### Screening crystals that contain selenium by band gap

Target: a band gap of 1.89 eV, within 0.08 eV. The candidates are 10 crystals that contain selenium. Their band gap is calculated one by one with PBE+D3(BJ)+U in VASP 6.6.1. The structures used here come from an earlier relaxation with PBE.

Each candidate's mean atomic mass is given in the following table.

\begin{tabular}{lr}
\hline
candidate & mean atomic mass (u) \\
\hline
InCuSe2 (I-42d) & 84 \\
InCuSe2 (P-4m2) & 84 \\
Zn3CdSe2S2 (Fmm2) & 66 \\
InCuSe2 (Amm2) & 84 \\
Cd2SeS (P-4m2) & 84 \\
ZnCd3Se2S2 (Fmm2) & 78 \\
K2ZnSiSe4 (I-4) & 61 \\
ZnCdSeS (I2\_12\_12\_1) & 72 \\
InCuSe2 (Pmn2\_1) & 84 \\
K2HgSiSe4 (I-4) & 78 \\
\hline
\end{tabular}

The candidates are crystals that contain selenium. For such crystals that contain selenium, earlier results link a higher mean atomic mass with a smaller band gap in most cases. The choice relies on this link.

The search starts with InCuSe2 (Pmn2_1). The result is 0.00 eV. The result is below the target. So a crystal with a lower mean atomic mass comes next: K2ZnSiSe4, at 61 u. It yields 2.29 eV. The last two results suggest, on a straight line, a mean atomic mass of about 65 u. The nearest candidate still open is Zn3CdSe2S2 (66 u). Its result is 1.44 eV. In total, three runs were made. None produced the wanted crystal. Judging by the results and the guiding rule, the mean atomic mass sought lies between 61 u and 66 u. No remaining candidate has a mean atomic mass in that span. The closest value, 2.29 eV, belongs to K2ZnSiSe4.